Among 14 crystals that contain nickel, a crystal with a Fermi velocity of 6.362 ×10⁵ m/s, within 0.200 ×10⁵ m/s, was sought by calculating the Fermi velocity of one candidate after another with PBE in VASP 6.6.1.

For each candidate, the volume per atom had already been calculated. These values are as follows.

```
candidate         volume per atom (Å³)
Ni2PdPt (P4mm)                  13.289
BeNiO2 (P3m1)                    8.746
TiAlNiIr (P4mm)                 13.724
MnCo2Ni (Pmm2)                  11.126
VNi2Sb (Heusler)                13.957
AlNiAu (I-4m2)                  17.115
TiGaNiCu (P4mm)                 13.767
TiAlNiRu (P4mm)                 13.575
NiPdBi2 (P-3m1)                 21.600
ZnFeNiAu (Pmm2)                 13.844
Fe2Ni (I4/mmm)                  11.435
Al2NiCu (R3m)                   13.550
MnNiPdGe (F-43m)                13.753
AlInNi2 (P4/mmm)                13.990
```

Earlier results for crystals that contain nickel show that those with a larger volume per atom mostly have a higher Fermi velocity, and this trend guided the choice.

The first candidate is TiAlNiRu, whose Fermi velocity comes out as 3.551 ×10⁵ m/s. The value being too low, the search turns to NiPdBi2, which has a larger volume per atom (21.600 Å³). Its calculated value is 6.457 ×10⁵ m/s. This crystal is therefore the one that was sought, and the search ended there.